Question: which of these 9 films that contain cadmium reaches an electron affinity of 5.08 eV, within 0.04 eV? We answer it with r2SCAN+rVV10 in VASP, one candidate per run. Structure relaxation was a separate step. It used another method, r2SCAN.

For each candidate, the band gap is known from earlier work. Here are the values.

| candidate | crystal structure | film | band gap (eV) |
|---|---|---|---|
| Cd2TeSe(100) | Pmn2_1 | 6.7 Å | 1.841 |
| CdPbSeS(11-20) | P3m1 | 8.1 Å | 1.729 |
| MgCd2C3N6(010) | C2/m | 15.5 Å | 2.568 |
| CdTe(10-10) | wurtzite | 4.0 Å | 2.124 |
| Cd5TeSe2S2(100) | I-4m2 | 8.6 Å | 1.496 |
| CdSe(110) | zinc blende | 4.3 Å | 2.244 |
| MgCdSe2(11-20) | R3m | 10.8 Å | 2.306 |
| Cd2HgTe2S(010) | Imm2 | 8.9 Å | 1.006 |
| CdO(11-20) | wurtzite | 7.3 Å | 0.960 |

Which candidate comes next? For films that contain cadmium, earlier results help. A larger band gap there mostly means a smaller electron affinity.

The search begins with Cd5TeSe2S2(100), which gives 4.17 eV.

Too low. We move to a smaller band gap and choose CdO(11-20), whose band gap is 0.960 eV. The result is 5.09 eV.

So this crystal is the one we wanted. We stop.